Target: a minimum direct gap of 1.563 eV, within 0.100 eV, among 13 crystals that contain tin. Calculations are HSE06 in VASP 6.6.1, one candidate per run. I used structures relaxed beforehand with PBE.

The mean atomic mass is already known for every candidate and is listed below.

```
candidate	structure	mean atomic mass (u)
TiSnPb2O6	Pm	67.7
Sr3SnO	Pm-3m	79.5
SnSiO4	P-3m1	35.1
CaSc2SnO6	R-3	34.5
RbTlSn2I6	P4/mmm	128.9
Ti2Sn3O10	P4_2/mnm	40.8
GeSn3O8	Cmmm	46.4
Ag2SnAs2S6	P-3	61.5
TiGe2SnO6	P4/mmm	40.8
SrSnBi2O6	R32	72.0
SiGe2Sn3O12	P2	40.1
Rb2SnI6	Fm-3m	116.8
PbSnS2	R-3m	97.5
```

For crystals that contain tin, earlier results suggest that when the mean atomic mass is higher, the minimum direct gap is mostly smaller. That guides my next pick. Starting with CaSc2SnO6, I get a minimum direct gap of 5.652 eV. To bring the value down I chose Rb2SnI6, whose mean atomic mass of 116.8 u is higher. Its result is 0.915 eV. A straight line through the last two results puts the target at a mean atomic mass of about 105.5 u. Among those left, PbSnS2 comes nearest (97.5 u), and it gives 0.387 eV. Against the rule of thumb, PbSnS2 took the result further from the target, which shows the mean atomic mass is not all that matters. To bring the value up I chose SrSnBi2O6, whose mean atomic mass of 72.0 u is lower. Its result is 1.576 eV. Close enough to 1.563 eV. This is the one.